The aim is to find which of 11 crystals of three elements has a Debye temperature of 186.2 K, to within 9.0 K. The Debye temperature is calculated with SevenNet-l3i5 in SevenNet 0.13.0, one candidate at a time.

For every candidate, the mean atomic mass is known in advance:

| candidate | structure | mean atomic mass (u) |
|---|---|---|
| ZrGeN2 | R-3m | 48.0 |
| NbCrN2 | R-3m | 43.2 |
| Li2TiAl | Heusler | 22.2 |
| MgHgS2 | P-4m2 | 72.3 |
| GaAlP2 | P-4m2 | 39.7 |
| TiMnGa2 | Cmmm | 60.6 |
| Mn3Zn4Pt | Cmmm | 77.7 |
| Ca2Nb2O7 | Cmc2_1 | 34.4 |
| Ta8Ag2O21 | C2/m | 64.5 |
| HfTaSi | Pnma | 129.2 |
| Cu9Ag3Sn4 | Pm | 85.6 |

Earlier results for crystals of three elements show that those with a higher mean atomic mass mostly have a lower Debye temperature. This trend, which holds for crystals of three elements, guides the choice of candidates. First, MgHgS2 is calculated, giving a Debye temperature of 202.0 K. The result is above the target, which points to a crystal with a higher mean atomic mass. Mn3Zn4Pt, whose mean atomic mass is 77.7 u, gives 248.3 K. This goes against the rule of thumb: Mn3Zn4Pt lies further from the target, showing that mean atomic mass is not the whole story. The search goes on. Since the result exceeds the target, Cu9Ag3Sn4 is chosen next for its higher mean atomic mass of 85.6 u. Its value is 185.3 K. The crystal sought has therefore been found, after three runs.